# Target longitudinal speed of sound within crystals of space group Pa-3

Among 9 crystals of space group Pa-3, the search looks for a longitudinal speed of sound of 4.2 km/s, within 0.1 km/s. Each candidate is calculated in turn with MACE-MPA-0 in MACE 0.3.16. The table lists the volume per atom of every candidate, taken from earlier calculations.

| candidate | volume per atom (Å³) |
|---|---|
| CoSb2 | 20.219 |
| TaO2 | 11.014 |
| IrO2 | 10.179 |
| AlAs | 21.817 |
| SnP2 | 21.443 |
| AlP | 19.312 |
| AlSb | 27.781 |
| PtAs2 | 18.385 |
| MoP2 | 18.135 |

Earlier results for crystals of space group Pa-3 show that those with a larger volume per atom mostly have a lower longitudinal speed of sound. This guides the choice here.

The first candidate is SnP2. Its longitudinal speed of sound comes out at 4.7 km/s. Above the target. A larger volume per atom is tried with AlAs (21.817 Å³), which gives 5.3 km/s. The result for AlAs moved away from the target, against the rule of thumb. Volume per atom is not all that counts. The search goes on. To bring the result down, we take a crystal with a larger volume per atom, namely AlSb at 27.781 Å³. Its result is 4.2 km/s. This is the crystal the search was for, and no further candidate is checked.